### Volume per atom across crystals that contain oxygen: finding a match to the target

Here 13 crystals that contain oxygen are screened for a volume per atom of 10.393 Å³, with a tolerance of 0.200 Å³, by calculating one candidate after the other with PET-MAD-S 1.6+D3(BJ) in UPET. The table below gives the mean atomic mass of each candidate, which is already available.

```
candidate                  mean atomic mass (u)
MgZnO2 (Cm)                                  30
TiSiO4 (P2_1/c)                              23
CaTiO3 (cubic perovskite)                    27
LaOF (P4/nmm)                                58
TaAgO3 (Fd-3m)                               67
Hf8O13 (R-3)                                 78
Ga2O3 (R-3c)                                 37
V2MoSiO10 (P-4)                              28
BaSnO3 (cubic perovskite)                    61
Na2HfMoO6 (R3)                               42
Ba2TaBiO6 (Fm-3m)                            76
Zr2HfTiO8 (Cmm2)                             45
NaScO2 (R-3m)                                25
```

In earlier results for crystals that contain oxygen, those with a higher mean atomic mass have mostly had a larger volume per atom as well, and this guides the choice here.

The first candidate is TiSiO4, and its volume per atom comes out at 8.929 Å³. The result is too low, so a crystal whose mean atomic mass is higher comes next. That is Ga2O3 (R-3c) (37 u), which gives 9.585 Å³. A linear estimate from the last two results points to a mean atomic mass of roughly 54 u. The nearest remaining crystal is LaOF (58 u), and its result is 15.477 Å³. Following a linear estimate based on the last two results, a mean atomic mass near 40 u should hit the target. Among the candidates left, Na2HfMoO6 (42 u) is nearest and gives 11.788 Å³. Unfortunately this one ends without a hit. Every result so far, read together with the rule that steered the search, points to a mean atomic mass between 37 u and 42 u, and none of the candidates we haven't tried yet lies in that range. For the record, Ga2O3 (R-3c) came closest to 10.393 Å³ with 9.585 Å³.